This record asks which of 15 crystals of space group Cm has a band gap of 0.738 eV, to within 0.070 eV. The band gap is calculated for one candidate at a time with LDA in GPAW 26.7.0. Geometry relaxation was done separately with rev-vdW-DF2, and the resulting structures were used as they stood. Each candidate's mean atomic mass, known in advance, is as follows.

```
candidate   mean atomic mass (u)
GeSb2Te3Se                111.13
ZnSnO2                     54.02
Re2Se3S                   106.90
AlGa3B2N6                  28.48
Ge6Sn2SeS7                 61.04
WMoTe2Se2                 115.49
BiSbTe2S                  123.60
GaAsTeSe2                  86.04
ZnGeSn2O4                  54.93
TiWMo2Te8                 120.37
BaMnAsCl                   75.66
CdSnIBr3                   99.62
Ge6Sn2Se7S                 78.63
SrSn3O4                    63.47
MgGeO2                     32.23
```

The choice was guided by earlier results for crystals of space group Cm: where the mean atomic mass is higher, the band gap is mostly smaller.

The search begins with Re2Se3S, whose band gap comes out at 0.000 eV. To bring the value up, a candidate with a lower mean atomic mass is needed. Ge6Sn2Se7S, whose mean atomic mass is 78.63 u, gives 0.571 eV. Draw a straight line through the last two results. It reaches the target near a mean atomic mass of 70.36 u. The closest remaining candidate is BaMnAsCl (75.66 u), and it gives 0.321 eV. Against expectation, BaMnAsCl took the result away from the target. Clearly more than mean atomic mass is involved. The search proceeds with the remaining candidates. As the result falls short of the target, the next candidate has a lower mean atomic mass. ZnSnO2 (54.02 u) yields 1.638 eV. On a linear estimate the target corresponds to a mean atomic mass of about 68.81 u. Among those left, SrSn3O4 lies closest with 63.47 u. Its result is 0.786 eV. The search ends with this crystal, whose result is within the tolerance.